### Nb3P (I-42m): matching a target volume per atom by adjusting the pressure

Our aim is a volume per atom of 15.345 Å³ for Nb3P (I-42m), within 0.060 Å³. The setting to vary is the pressure, and each run is a PBEsol calculation in Quantum ESPRESSO. Runs can be done at 0, 5, 10 and 20 GPa, but not at any setting in between or beyond.

The first run, at 5 GPa, gives 15.700 Å³. The value we have is too high, and we know that pressure lowers the volume per atom. That points us to 10 GPa. This run gives 15.371 Å³. This lies within the tolerance, and we stop here after two runs.